# Screening crystals that contain hafnium for a target formation energy

Among 10 crystals that contain hafnium, we look for one whose formation energy is -1.1574 eV/atom, give or take 0.1000 eV/atom, using WC in SIESTA 5.4.2 to calculate one candidate after another.

For each candidate, the table below gives its mean atomic mass, which is known beforehand.

```
candidate	mean atomic mass (u)
Hf2N2O (I4/mmm)	80
Hf3Ta5N8 (Amm2)	97
HfVCN (R3m)	64
Zr3Hf5Si8 (Pm)	87
HfTaWN3 (P3m1)	98
Zr5HfC3N3 (Cm)	59
HfSn3S8 (R-3m)	66
Zr2HfTiO8 (Cm)	45
Zr3HfO8 (C222)	48
Zr2HfTiS6O2 (C2)	53
```

The search is guided by earlier results for crystals that contain hafnium, in which a higher mean atomic mass usually came with a higher formation energy.

Calculated first, HfSn3S8 yields a formation energy of -0.7356 eV/atom. Since the result is too high, the search turns to Zr2HfTiS6O2, whose mean atomic mass is lower at 53 u. Its result is -1.7762 eV/atom. A straight line through the last two results puts the target at a mean atomic mass of about 61 u. Of the crystals left, Zr5HfC3N3 comes nearest, at 59 u, and gives -1.6458 eV/atom. The result lies below the target. We move to a crystal with a higher mean atomic mass, HfVCN (64 u), and get -1.2543 eV/atom. That is close enough to the target to end the search, after four runs, with this crystal.